# Finding the biaxial strain in the (0001) plane that gives WMoSe4 (P-6m2) a set band gap

The task: find the biaxial strain in the (0001) plane that gives WMoSe4 (P-6m2) a band gap of 0.764 eV, within 0.007 eV. We calculate with PBEsol in Elk. rev-vdW-DF2 provides the relaxed structures. The calculations here start from them. We restrict the search to the settings we can compute, which are -2, -1, 0, +1 and +2 %.

At 0 % the calculation gives 0.858 eV. This is above the target. We do not yet know the direction, so a second run at +2 % follows. It yields 0.760 eV. This is close enough. We end the search here.